The task is to find, among 14 crystals of three elements, one whose density is 10.25 g/cm³ within 0.30 g/cm³. The density comes from MACE-MPA-0 calculations in MACE, run for one candidate at a time.

The table below gives the known mean atomic mass of each candidate.

```
candidate  structure  mean atomic mass (u)
Nb6GaIn         Pm-3                 92.75
HgPbSe2        P-4m2                141.43
Fe5Rh4Ir        P4/m                 88.31
NaClO4         F-43m                 20.41
VFe3N          Pm-3m                 46.50
Al4SbP3         Amm2                 40.33
CuSbS2           R3m                 62.36
In2Ni3Ag      P6/mmm                 85.60
GaBO3           R-3c                 25.71
ScNbO4          Cmmm                 33.64
NiCuRu2         P3m1                 81.09
AgAu2Pt         P2/m                174.22
HgSn3Se4        R-3m                109.08
ZrTa2B3        P-3m1                 80.93
```

In earlier results for crystals of three elements, the mean atomic mass and the density mostly rise together. A higher mean atomic mass therefore points to a higher density, and that guides the choice. The first candidate is VFe3N, with a density of 7.38 g/cm³. Too low. The next candidate is ZrTa2B3, whose mean atomic mass is higher at 80.93 u, and it gives 10.42 g/cm³. With this result inside the tolerance, the search is complete after two runs.